Which of 10 crystals that contain aluminium has a band gap of 0.5 eV, within 0.1 eV? To answer this, the band gap is calculated for one candidate at a time with PBEsol in VASP 6.6.1.

For each candidate, the mean nearest-neighbour distance is known from earlier calculations and is given here.

<table>
<tr><th>candidate</th><th>structure</th><th>mean nearest-neighbour distance (Å)</th></tr>
<tr><td>Eu2AlPd2</td><td>Fdd2</td><td>2.7409</td></tr>
<tr><td>La2ScAlN4</td><td>R3m</td><td>2.3390</td></tr>
<tr><td>AlIn2Sb3</td><td>C222_1</td><td>2.7241</td></tr>
<tr><td>Al6Sb5P</td><td>Pm</td><td>2.5679</td></tr>
<tr><td>AlIn2N3</td><td>C2/c</td><td>2.1403</td></tr>
<tr><td>Ta2AlRu</td><td>I4/mmm</td><td>2.7254</td></tr>
<tr><td>Al6AsP5</td><td>Pm</td><td>2.3734</td></tr>
<tr><td>MgZrAl2O6</td><td>Imm2</td><td>1.9091</td></tr>
<tr><td>YAlO3</td><td>P3m1</td><td>1.9638</td></tr>
<tr><td>AlAg</td><td>Pm</td><td>2.7423</td></tr>
</table>

For crystals that contain aluminium, earlier results indicate that the band gap is mostly smaller where the mean nearest-neighbour distance is larger. This trend guides the choice.

Calculation begins with Ta2AlRu, which gives 0.0 eV. Too low a result leads to Al6Sb5P, a candidate with a smaller mean nearest-neighbour distance (2.5679 Å). The calculation gives 0.5 eV. Since its value falls within the tolerance, this crystal is the one sought.